At what biaxial strain in the (0001) plane does the volume per atom of AlB2PN2 (P3m1) come to 9.729 Å³, within 0.020 Å³? Calculations with PET-OMat-S in UPET 0.3.1 will settle this. We should keep in mind that runs can only be made at the following settings: -1.5, -0.75, 0, +0.75 and +1.5 %.

The first calculation is done at 0 %. It gives 9.608 Å³. The value so far is too low. Since stretching a crystal usually gives it more volume, the next setting should lie on the side this indicates, and so we take +1.5 %, which gives 9.873 Å³. From a linear estimate based on the last two runs, the target should lie near +0.68 %. The run at +0.75 %, as close as the settings allow, gives 9.740 Å³. This is within the tolerance, and the search is complete after three runs.

In order of execution, the runs discussed so far are summarised below.

| strain (%) | volume per atom (Å³) |
|---|---|
| 0 | 9.608 |
| 1.5 | 9.873 |
| 0.75 | 9.740 |